## Finding the biaxial strain in its plane that gives ZrSnSe2S2 (single layer) a chosen ionisation energy

At which biaxial strain in its plane does ZrSnSe2S2 (single layer) have an ionisation energy of 6.619 eV, within 0.007 eV? Calculations with r2SCAN in the unnamed code provide the answer. Runs exist for -1, -0.5, 0, +0.5 and +1 % and for no other settings, so the question has to be answered on this grid.

At -1 %, the starting point, the result is 6.471 eV. Since the first run, made at the end of the range, gave a value that was too low, every setting that could raise it lies on the same side. We take -0.5 % next and find 6.513 eV.

The direction is right, but the target has not been reached. The next run, at +0.5 %, yields 6.585 eV. A linear estimate based on the last two runs places the target at roughly +0.97 %. At +1 %, the closest setting we can use, the result is 6.619 eV. This is within the tolerance of the target, so the search ends here.